This search determines the biaxial strain in the (0001) plane that gives Zr2AlN (P6_3/mmc) a mean nearest-neighbour distance of 2.4454 Å within 0.0009 Å. Each run is a PBEsol calculation in Quantum ESPRESSO. No runs can be made at settings other than 0, +0.8, +1.6 and +2.4 %.

The initial run is at 0 %. It gives 2.4277 Å. So far the result is too low. It is known that stretching a crystal usually moves its atoms apart. This points to +0.8 % as the next setting, and it gives 2.4330 Å. Fitting a straight line to the last two results puts the target near +2.67 %. The run is made at +2.4 %, the nearest available setting, giving 2.4451 Å. The result lies close enough to the target of 2.4454 Å, so no further run is needed.